Tuning the lattice parameter a of HfO2 (rutile) through the share of Hf replaced by Si

The lattice parameter a of HfO2 (rutile) is to be brought to 4.540 Å, within 0.030 Å, by choice of the share of Hf replaced by Si. Runs at several settings are calculated with MACE-MPA-0 in MACE 0.3.16. Runs may be carried out at 0, 25, 50, 75 and 100 %, and at no other settings.

At 0 %, a value of 4.868 Å is found in the first run. Too high a value was returned by the first run, made at an extreme setting. This left settings on a single side, of which 25 % was taken next. It gave 4.704 Å. A straight line through the last two runs reaches the target at about 50 %. The nearest available setting, 50 %, gives 4.536 Å. This result is accepted, as it falls within the tolerance of the target. The search required three runs.